Screening of crystals that contain tin with respect to band gap

The aim was to find which of 14 crystals that contain tin has a band gap of 1.975 eV to within 0.200 eV. Candidates were calculated one after another with VASP 6.6.1 at the HSE06 level. The crystal structures had been relaxed beforehand with r2SCAN.

Values of the mean atomic mass, available for all candidates beforehand, are collected below.

| candidate | structure | mean atomic mass (u) |
|---|---|---|
| Cd2SnO4 | Imma | 58.2 |
| ScTaSn2O6 | Fm-3m | 55.9 |
| SrCaSn2O6 | P4/mmm | 46.1 |
| Sr2RuSnO6 | I4/m | 49.1 |
| GeSn | P3m1 | 95.7 |
| SnS2 | Fd-3m | 60.9 |
| Sr4TiSnO8 | C2/m | 46.1 |
| SiSnP2 | I-42d | 52.2 |
| BaSn2PbO6 | Pmm2 | 67.8 |
| Sn2Pb3Se4S | Cm | 120.7 |
| Ag5Sn | R32 | 109.7 |
| ZnSnTe2 | R-3m | 109.8 |
| GeSnSeS | R3m | 75.6 |
| SnO2 | I-42d | 50.2 |

Candidates were selected with the help of earlier results for crystals that contain tin, which show that a higher mean atomic mass mostly coincides with a smaller band gap.

1. The search was started with ScTaSn2O6, giving 2.773 eV.
2. The value being above the target, the next candidate was GeSnSeS, which has a higher mean atomic mass (75.6 u). It gave 0.545 eV.
3. A straight line through the last two results put the target at a mean atomic mass of about 63.0 u. Of the candidates left, SnS2 came nearest, at 60.9 u, and gave 2.055 eV.

Agreement within the tolerance was thereby obtained, and the search among the crystals was ended after three runs.